The biaxial strain in its plane is sought at which Bi2Te2Se (single layer) has an effective hole mass of 0.575 mₑ within 0.004 mₑ. Each run is an LDA calculation in FLEUR. Geometries come from a prior relaxation with PBE. Settings other than 0, +1, +2 and +3 % are not available.

The search begins at 0 %, giving 0.496 mₑ. The first run used an extreme setting and gave a value that is too low, which leaves settings on one side only. The next is +2 %, giving 0.554 mₑ.

The last two runs, joined by a straight line, reach the target at about +2.7 %. The run at +3 %, the nearest setting, yields 0.577 mₑ. This meets the target within the tolerance, and no further runs are needed.